**Finding the thickness of a film with (10-10) faces that gives NiAu (R-3m) a chosen maximum atomic spin moment**

Calculations with PBE in VASP are used to find the thickness of a film with (10-10) faces at which NiAu (R-3m) has a maximum atomic spin moment of 0.81 μB, to within 0.01 μB. The choice is limited to 4.1, 4.9, 5.7 and 6.5 Å, because runs were possible only at these settings.

A first run at 5.7 Å results in 0.71 μB.
The value is too low. Since a single run does not show the direction, a second run follows at 4.9 Å, giving 0.78 μB.
The last step was in the right direction but too short. Continuing to 4.1 Å gives 0.81 μB.
The result lies close enough to 0.81 μB to count as a match, and the search stopped here.